The task is to find the biaxial strain in the (11-20) plane at which Y2ZnO4 (R3m) has a density of 4.948 g/cm³, to within 0.010 g/cm³. Calculations with PBE, performed in CP2K, provide the answer. The setup permits calculations at -4.5, -3, -1.5 and 0 %, and no other values can be chosen.

The first run, at -3 %, gives 5.063 g/cm³. It is known that stretching a crystal usually lowers its density. With the present value too high, the search therefore continues with 0 %, and the result is 4.920 g/cm³.

Since the results at -3 % and 0 % enclose the target, -1.5 % is chosen next. The value there is 4.994 g/cm³. No available setting meets the tolerance. The target of 4.948 g/cm³ falls between the results for the neighbouring settings -1.5 % and 0 %, and the closest result is that of 0 %, namely 4.920 g/cm³. Linear interpolation between the two places the target at about -0.6 %.